**Matching a required formation energy among crystals of space group P-6**

The search is for a crystal among 10 crystals of space group P-6 whose formation energy is −0.973 eV/atom, within 0.030 eV/atom. Candidates are calculated one at a time with PBE in VASP 6.6.1. For each candidate the volume per atom is already known from earlier work of this kind and appears in the table that follows.

| candidate | volume per atom (Å³) |
|---|---|
| Tm2Cr3Ir9As7 | 16.2 |
| TiWN2 | 10.6 |
| ZrWO2 | 12.1 |
| Zr2Fe12P7 | 11.6 |
| Dy2Co12P7 | 12.0 |
| Nd2Fe3Ni9As7 | 14.2 |
| Na5Ni9As7 | 15.3 |
| La2Ni3Cu9As7 | 15.9 |
| Sm2Mn12P7 | 13.0 |
| Mg5Ni9P7 | 13.0 |

For crystals of space group P-6, previous results indicate that the formation energy is mostly higher where the volume per atom is larger. The search uses this to select candidates. The first candidate is Na5Ni9As7, whose formation energy comes out as −0.288 eV/atom. The result is too high. The next candidate therefore has a smaller volume per atom: Dy2Co12P7, at 12.0 Å³, which gives −0.815 eV/atom. A linear estimate from the last two results places the target near a volume per atom of 11.0 Å³. The closest remaining candidate is TiWN2, at 10.6 Å³, which yields −0.990 eV/atom. This crystal is therefore the one sought, and the search ends.